# Screening crystals that contain silicon for a target maximum zone-centre phonon frequency without LO shift

The candidates are 12 crystals that contain silicon. The goal is a maximum zone-centre phonon frequency without LO shift of 1178.72 cm⁻¹, within 20.00 cm⁻¹. Each candidate is calculated separately with LDA in CP2K. Earlier calculations give the mean nearest-neighbour distance for every candidate. They are listed below.

```
candidate	structure	mean nearest-neighbour distance (Å)
Si5Sn2Pb	P-42m	2.4512
Si3Ge3N8	R3	1.7503
TiSiO4	Cmmm	1.8102
Si3Ge5	P3m1	2.3717
Si3Sb4	P6_3/m	2.6014
Si4SnC5	P3m1	1.8826
Si3Ge	C2/m	2.3406
SiO2	P6_222	1.6027
SiGe2Pb	P-4m2	2.4708
SiSn	P6_3mc	2.5575
Si3C	R3m	1.9990
MoSi2	P6_222	2.5374
```

Among crystals that contain silicon, a larger mean nearest-neighbour distance mostly goes with a lower maximum zone-centre phonon frequency without LO shift. The search uses this to choose the next candidate. The search begins with SiSn, which gives a maximum zone-centre phonon frequency without LO shift of 360.06 cm⁻¹. The target is higher than this result. The next choice is SiO2, whose mean nearest-neighbour distance is smaller, at 1.6027 Å. It gives 1189.92 cm⁻¹. This value, 1189.92 cm⁻¹ for SiO2, lies within the tolerance. The search is complete after two runs.